Which of 12 crystals that contain germanium reaches a minimum direct gap of 2.7 eV, within 0.1 eV? To answer this, the minimum direct gap is computed with MS2 in GPAW for one candidate at a time. These calculations start from structures relaxed in a preceding step with r2SCAN.

Already known for every candidate, the mean atomic mass is given in the following table.

| candidate | structure | mean atomic mass (u) |
|---|---|---|
| Na2SrGeS4 | I-42m | 41.8 |
| SiGe3 | R3m | 61.5 |
| NaGeI3 | R3m | 95.3 |
| HfGeO4 | P-4m2 | 52.5 |
| ZrGeO4 | I-4m2 | 38.0 |
| Sc2GeSnO7 | Cm | 35.7 |
| Si7Ge | I-42m | 33.7 |
| SiGe3 | P6_3mc | 61.5 |
| Ge2PbTe3 | Immm | 122.5 |
| MgCu2GeTe4 | I-42m | 91.8 |
| NbRhGe | half-Heusler | 89.5 |
| Mg2GeSnO6 | Cc | 33.6 |

Earlier results for crystals that contain germanium indicate that a higher mean atomic mass mostly goes with a smaller minimum direct gap, and the workflow uses this to choose among the candidates. Starting the search, NbRhGe is calculated first and gives 1.2 eV. With the last result too low, SiGe3 (R3m) is chosen next for its lower mean atomic mass of 61.5 u. Its calculation gives 0.8 eV. Against the rule of thumb, the result for SiGe3 (R3m) lies further from the target than before, so the mean atomic mass does not account for everything. The search proceeds. With the last result too low, Si7Ge is chosen next for its lower mean atomic mass of 33.7 u. Its calculation gives 1.1 eV. The result falls short of the target, so the search moves to Mg2GeSnO6, whose mean atomic mass of 33.6 u is lower. It gives 2.6 eV. With this value the crystal meets the requirement, and no further candidates need to be calculated.